We want to find, among 8 crystals that contain zinc, one with a band gap of 3.39 eV give or take 0.08 eV. Each candidate is calculated in turn using VASP with MGGAC. Before these calculations, the crystal structures had been relaxed with r2SCAN.

Each candidate's mean atomic mass is available from the outset and is listed below.

```
candidate,structure,mean atomic mass (u)
HfZn2SiO6,R3,43
ZnSiN2,R-3m,30
Zn2SiGeAs4,Ama2,66
ZnGeN2,R-3m,42
Zn2Si2Sb3As,C2,78
Zn2AlAgS4,I-42m,49
ZnSnN2,R-3m,53
ZnAu2SiS4,Pmn2_1,77
```

Previous results for crystals that contain zinc show band gap mostly decreasing as mean atomic mass increases, so the candidates are chosen with that in mind.

For ZnAu2SiS4, the first candidate, we get 2.26 eV.

The result is below the target. Next is Zn2SiGeAs4, whose mean atomic mass is lower at 66 u, and it comes out at 0.00 eV.

With Zn2SiGeAs4, the result moved away from the target. The mean atomic mass is a useful guide here, but not a complete one. Since we fell short, the next choice is ZnSiN2, with a lower mean atomic mass of 30 u. Its result is 3.38 eV.

That matches 3.39 eV within the tolerance, so this crystal is the one, found after three runs.